# Finding the strain along [110] under uniaxial stress that gives Ca2SiO4 (I4/mmm) a chosen maximum zone-centre phonon frequency without LO shift

This section looks for the strain along [110] under uniaxial stress at which the maximum zone-centre phonon frequency without LO shift of Ca2SiO4 (I4/mmm) comes to 752 cm⁻¹ (to within 1 cm⁻¹). The calculations use r2SCAN+D4 in the unnamed plane-wave code. Runs are possible at 0, +0.8, +1.6 and +2.4 % and at no other settings.

The search starts at +2.4 %. The result there is 724 cm⁻¹. With the first run already at an end of the range and its value too low, there was just one direction left to go. Moving that way to +0.8 % gave 742 cm⁻¹. A straight line through the last two runs reaches the target at about -0.09 %. The nearest available setting is 0 %, which gives 752 cm⁻¹. The result falls within the tolerance, so no further runs are needed. In all, three runs were made.

The following table summarises each run in turn, in the order in which the calculations were done.

| strain (%) | max. phonon at Γ, no LO shift (cm⁻¹) |
|---|---|
| 2.4 | 724 |
| 0.8 | 742 |
| 0 | 752 |